I search 11 crystals of space group R3 for a transverse speed of sound of 2.50 km/s, within 0.08 km/s, calculating each candidate in turn with SevenNet-0 in SevenNet 0.13.0.

For each candidate, the volume per atom from earlier calculations is:

| candidate | volume per atom (Å³) |
|---|---|
| YAl4Ga2InO12 | 10.40 |
| Mg2SiGeSe6 | 22.44 |
| LaLuYAlO6 | 13.59 |
| LiZr2BiO6 | 13.66 |
| ScAlGaInSe6 | 23.66 |
| Co4Se7S | 16.36 |
| ScAl2RuO6 | 9.91 |
| ScAl3O6 | 9.45 |
| Ni3SO6 | 9.29 |
| Sc2TiBiO6 | 12.76 |
| MgZnGeSnO6 | 11.05 |

In earlier results for crystals of space group R3, the transverse speed of sound mostly went down when the volume per atom went up. This guides the search.

1. I start with ScAlGaInSe6, which gives 1.82 km/s.
2. The result is below the target. Next is Mg2SiGeSe6, with a smaller volume per atom of 22.44 Å³, which gives 1.72 km/s.
3. The rule of thumb fails for Mg2SiGeSe6: its result is further from the target. So the volume per atom does not settle it, and I keep searching. As the value is too low, the search moved to a smaller volume per atom, taking Co4Se7S (16.36 Å³). The outcome was 2.48 km/s.

That matches the target of 2.50 km/s within the tolerance, and I stop after three runs.